### Search for a target net spin moment per atom among crystals of space group Cm that contain boron

Question: which of the 9 crystals of space group Cm that contain boron has a net spin moment per atom of 0.15 μB, within 0.03 μB? I calculate the net spin moment per atom with PBE in VASP, one candidate at a time. For each candidate the mean nearest-neighbour distance is already known from earlier calculations, as follows.

| candidate | mean nearest-neighbour distance (Å) |
|---|---|
| FeCoB | 2.11 |
| Sc3FeBC3 | 1.88 |
| FePtB | 2.07 |
| Sc3MnBC3 | 1.89 |
| MnFe2CoB2 | 2.13 |
| Fe3NiB4 | 1.96 |
| FeNiB | 2.12 |
| FeCoNi2B4 | 1.95 |
| FePdB | 2.14 |

Earlier results for crystals of space group Cm that contain boron show that those with a larger mean nearest-neighbour distance mostly have a larger net spin moment per atom. I use this to choose the next candidate.

Run 1 is MnFe2CoB2, giving 0.89 μB. Too high. I switch to a smaller mean nearest-neighbour distance, choosing Sc3MnBC3 at 1.89 Å: 0.25 μB. Too high, so next a crystal with a smaller mean nearest-neighbour distance: Sc3FeBC3, at 1.88 Å. It gives 0.14 μB. This is the crystal I was looking for, and the search ends after three runs.